Search among films that contain zinc for a specified ionisation energy

This search concerns 13 films that contain zinc, of which one with an ionisation energy within 0.2 eV of 5.1 eV is to be found. Each candidate is evaluated separately in the unnamed plane-wave code with HISS. All structures were relaxed beforehand with HSE06, and these geometries were kept for the present calculations.

Earlier calculations provide the band gap for every candidate, as shown below.

| candidate | crystal structure | film | band gap (eV) |
|---|---|---|---|
| Y2ZnNiO6(11-20) | R-3 | 8.1 Å | 2.49 |
| Sr2ZnAsP(110) | Cmc2_1 | 8.2 Å | 1.80 |
| MgZn2P2(11-20) | P-3m1 | 9.8 Å | 1.52 |
| TiZnO3(10-11) | R-3 | 12.5 Å | 5.43 |
| ZnCN2(110) | I-42d | 15.5 Å | 5.09 |
| Zn3Hg2Se5(100) | Imm2 | 6.2 Å | 2.50 |
| Ba2ZnAsN(010) | P2_1/m | 4.1 Å | 1.47 |
| TaZn2N3(100) | Cmc2_1 | 9.7 Å | 4.00 |
| ZnAlPS(11-20) | R3m | 13.4 Å | 2.93 |
| Zn2GaNO2(100) | Cmc2_1 | 4.8 Å | 3.75 |
| ZrZnN2(11-20) | P3m1 | 8.2 Å | 3.66 |
| ZnSiO3(11-20) | R-3 | 7.1 Å | 5.71 |
| ZnTe(11-20) | P6_422 | 9.2 Å | 1.53 |

In earlier results for films that contain zinc, the band gap and the ionisation energy mostly rise together: a larger band gap goes with a higher ionisation energy. This trend is used in selecting the next candidate.

ZnTe(11-20) was calculated first and yielded 5.4 eV. To bring the value down, the search moved to a smaller band gap: Ba2ZnAsN(010), with 1.47 eV, gave 2.7 eV. To bring the value up, the next pick had a larger band gap. It was MgZn2P2(11-20), whose band gap was 1.52 eV, and the result was 5.1 eV. The value falls within the tolerance, so the search was stopped at this crystal.